The question addressed here is at which biaxial strain in its plane the maximum zone-centre phonon frequency without LO shift of NbSe2 (single layer) comes to 265.8 cm⁻¹, allowing a deviation of 0.8 cm⁻¹. Calculations with SevenNet-0, run in SevenNet, are used to answer it. Runs can be carried out at -2.4, -1.2, 0, +1.2 and +2.4 % and at no other settings.

A first calculation at 0 % returns 270.4 cm⁻¹.

The result is too high, but one run cannot show which way the setting should change, so the next calculation is done at +1.2 %. It gives 266.1 cm⁻¹. This meets the target of 265.8 cm⁻¹ within the tolerance, and the search stopped after two runs in total.